For BaTiO3 (cubic perovskite), we search for the isotropic strain that gives a band gap of 1.64 eV within 0.01 eV. The runs use PBEsol in the unnamed code. Calculations are available only at 0, +0.6, +1.2, +1.8, +2.4 and +3 %.

The search begins at 0 %, with a result of 1.82 eV. The search began at an end of the available settings. That result exceeds the target. The next candidate is +1.2 %, on the only side left. It yields 1.74 eV. The value moved the right way but not far enough. Going on to +2.4 % gives 1.67 eV. A linear estimate from the last two runs gives about +2.91 %. We run at +3 %, the closest setting, and obtain 1.63 eV. This meets the target of 1.64 eV: at +3 %, the value is 1.63 eV. The search took four runs.